This section determines, by r2SCAN+D3(BJ) calculations in VASP, the pressure that brings the change in volume per atom of GaB3N4 (Imm2) to -11.1 % within 0.4 %. Only the settings 2, 4, 6 and 8 GPa can be computed.

A first calculation at 4 GPa returns -8.3 %. This is too high. A single run does not show the direction of change, so a second run is made at 2 GPa, giving -4.9 %.

From the last two runs a linear estimate gives about 5.6 GPa, so the next run is at 6 GPa, the nearest setting to it. It returns -10.9 %. The deviation from -11.1 % is within the tolerance. The search is complete after three runs.